### Tuning the mean nearest-neighbour distance of HfTi3O8 (Pmmm) by strain along [010] under uniaxial stress

To find the strain along [010] under uniaxial stress giving HfTi3O8 (Pmmm) a mean nearest-neighbour distance of 1.9773 Å (tolerance 0.0005 Å), a series of r2SCAN calculations was run in VASP. Calculations are available only at the following settings: -0.8, 0, +0.8 and +1.6 %.

A first calculation at +0.8 % yields 1.9736 Å.

The current result is too low. Since stretching a crystal usually moves its atoms apart, the next run uses +1.6 %, on the side this indicates. It gives 1.9770 Å. The deviation from the target is within the tolerance, which ends the search.